This entry identifies which of 12 films that contain phosphorus has an ionisation energy of 4.8 eV, within 0.1 eV. It calculates the ionisation energy for one candidate at a time with r2SCAN in the unnamed plane-wave code. Each candidate already has a calculated band gap from earlier work, listed here:

| candidate | crystal structure | film | band gap (eV) |
|---|---|---|---|
| AlGa2AsP2(11-20) | P3m1 | 3.9 Å | 2.234 |
| Be5Sn5As4P6(110) | – | 10 Å, As at the surface | 0.566 |
| Ga3As2P(100) | I-4m2 | 10.0 Å | 1.081 |
| Ba4P2O(110) | Cmce | 16.2 Å | 1.285 |
| Li5Zn7Cu2P7(110) | – | 14 Å, Cu at the surface | 0.788 |
| Al2GaAsP2(010) | Imm2 | 7.8 Å | 1.533 |
| Al3In3SbAs3P2(10-10) | P31m | 12.4 Å | 1.476 |
| Al6SbAs3P2(010) | Cm | 6.1 Å | 1.192 |
| Ga2InAsP2(010) | Imm2 | 18.0 Å | 0.894 |
| Al2SbP(11-20) | P3m1 | 18.4 Å | 1.012 |
| AlInP2(11-20) | P3m1 | 14.0 Å | 1.616 |
| Ca4P2O(100) | I4/mmm | 9.0 Å | 1.128 |

The search relies on a trend from earlier results for films that contain phosphorus: where the band gap is larger, the ionisation energy is mostly higher as well.

Starting with Al6SbAs3P2(010), the search obtains 5.5 eV.

The value is too high, so Ga2InAsP2(010), with a smaller band gap of 0.894 eV, comes next and gives 5.2 eV.

That is too high, so the next candidate has a smaller band gap: Li5Zn7Cu2P7(110), with a band gap of 0.788 eV. It gives 4.8 eV.

This crystal meets the target of 4.8 eV, so no further candidate follows.